The search looks for the pressure that brings the lattice parameter c of Y2MgGeS6 (P-6m2) to 15.145 Å within 0.040 Å, using PET-MAD-S 1.6 calculations in UPET. Only the settings 0, 2, 4 and 8 GPa are available for runs.

The search starts at 0 GPa with a result of 15.358 Å.

The current value is too high. Since pressure usually shortens the lattice parameters, the next run uses 2 GPa, which gives 15.122 Å. The result lies within the tolerance of the target, and the search stops after two runs.